Searching over the thickness of a film with (001) faces for a wanted band gap of CsCl (rock salt)

Here we search for the thickness of a film with (001) faces that gives CsCl (rock salt) a band gap of 4.644 eV, to within 0.010 eV. The calculations are done with PBE, using ABINIT. The crystal structures used here were relaxed beforehand with a different method, PBEsol. We cannot choose any setting we like here. The only ones we can run are 3.4, 6.9, 10.3 and 13.8 Å.

To start, we run the calculation at 3.4 Å. It gives 4.379 eV. A value that is too low at an extreme setting narrows the search a good deal: only the settings on one side are left. Following this, we move on to 10.3 Å. The calculation gives 4.683 eV. The results at 3.4 Å and 10.3 Å lie on either side of the target. A setting between them, 6.9 Å, is the natural next choice. It gives 4.648 eV. Because this is within the tolerance, the search is finished after three runs.